## Matching the uniaxial stress of ZnP4 (P4_12_12) to a goal through the strain along [100] under uniaxial stress

Using MACE-MPA-0 in MACE, we look for the strain along [100] under uniaxial stress that brings the uniaxial stress of ZnP4 (P4_12_12) to -1.8 GPa, with a tolerance of 0.2 GPa. The available settings are limited to -2.4, -1.2, +1.2 and +2.4 %.

The first calculation is done at +1.2 %. It comes out at 0.4 GPa. Our current value is too high, and more stretching needs more tensile stress. The search therefore moves to -1.2 %, which gives -1.0 GPa. From a straight line through the previous two runs, the estimate is about -2.6 %. The next run is at -2.4 %, as near to it as we can get, giving -1.9 GPa. This is close enough to the target, and no further runs are needed.